For FeP (Pnma) we seek the biaxial strain in the (001) plane that brings its mean nearest-neighbour distance to 2.210 Å, allowing a tolerance of 0.001 Å. The calculations are run with PBEsol in the unnamed plane-wave code. It should be borne in mind that the computations are limited to -2, -1, 0, +1 and +2 %.

Starting at +2 %, the result is 2.213 Å.

As the current value is too high and stretching a crystal usually moves its atoms apart, the search moves to +1 %. This gives 2.208 Å. Between +1 % and +2 % there are no further settings, and although their results straddle 2.210 Å, neither is close enough. We report +1 % as the closest, at 2.208 Å. Drawing a straight line between the two results, the target would be met at about +1.4 %.